In this exercise, we look for the strain along [0001] under uniaxial stress at which GaBSbP (P3m1) has a band gap of 0.545 eV, to within 0.010 eV. The calculations use PBE in FLEUR. For the geometry, we used structures that had already been relaxed with PBEsol. In this exercise, calculations are limited to -4.5, -3, -1.5 and 0 %.

The first run, at 0 %, gives 0.669 eV.

Our first run sat at the end of the range of settings, and its value came out too high. Only settings on one side remain, so we try −3 % next, which gives 0.550 eV. The result is within the tolerance, and the search is finished after two runs.